Here's the question: at which biaxial strain in the (0001) plane does the strain normal to the plane of Li3N (P6/mmm) reach −0.20 %, to within 0.02 %? We answer it with PBEsol calculations in VASP 6.6.1. Our options for the calculation are -2, -1, +1 and +2 %. Any answer has to be one of these.

The first run, at +1 %, gives −0.09 %.
Here is the reasoning. The value is too high, and a crystal that is stretched in a plane usually gets thinner across it. Following that, we pick +2 % and get −0.19 %.
That is within the tolerance, so we stop.